We want a crystal among 16 crystals of space group Pmc2_1 whose minimum direct gap is 2.334 eV to within 0.100 eV. Each candidate is calculated separately with r2SCAN in the unnamed plane-wave code. Earlier calculations give the mean nearest-neighbour distance of each candidate:

| candidate | mean nearest-neighbour distance (Å) |
|---|---|
| NaInSnO4 | 2.1069 |
| MgCdTe2 | 2.8077 |
| InAgSnO4 | 2.0926 |
| ZnAlNO | 1.8634 |
| WSnO5 | 1.8445 |
| TiGeO4 | 1.8095 |
| ZnCdTe2 | 2.6965 |
| TaNbO5 | 1.8521 |
| ZnBeS2 | 2.1677 |
| ZnBeSe2 | 2.2922 |
| ZnBeTe2 | 2.5010 |
| MgZnO2 | 1.9645 |
| CdPbTe2 | 2.8925 |
| ZrTiO4 | 1.8968 |
| K2SrCdSb2 | 3.1974 |
| HfTiO4 | 1.8934 |

Earlier results for crystals of space group Pmc2_1 show that those with a larger mean nearest-neighbour distance mostly have a smaller minimum direct gap. This guides the choice.

1. The first candidate is ZnAlNO, with a minimum direct gap of 2.895 eV.
2. To bring the value down, the next choice has a larger mean nearest-neighbour distance: NaInSnO4, with 2.1069 Å, giving 2.365 eV.

This is the crystal the search was looking for. It took two runs.